I looked for a Debye temperature of 185 K, within 9 K, among 10 crystals that contain arsenic. Each candidate was calculated in turn, using PET-OMat-S in UPET.

For guidance I used the mean atomic mass, which is known for all of them:

| candidate | mean atomic mass (u) |
|---|---|
| AlIn2AsP2 (I-4m2) | 65.58 |
| BAsO4 (I-4) | 24.95 |
| Mg2HgAs2 (P3m1) | 79.81 |
| NaMgAs (P4/nmm) | 40.74 |
| Al2In2AsN5 (R3m) | 42.86 |
| AlTlAsP (Cc) | 84.31 |
| Nb4AsP3 (Pmm2) | 67.43 |
| AlGaInAs3 (P3m1) | 72.72 |
| Ga4SbAs2P (P-42m) | 72.68 |
| Ga4In2As3N3 (Cm) | 64.61 |

The choice follows a trend seen for crystals that contain arsenic: where the mean atomic mass is higher, the Debye temperature is mostly lower.

First up was Nb4AsP3. The result was 501 K. The result was above the target. So I went to a higher mean atomic mass and chose Mg2HgAs2 (79.81 u). That gave 184 K. This one fits, so I stopped here.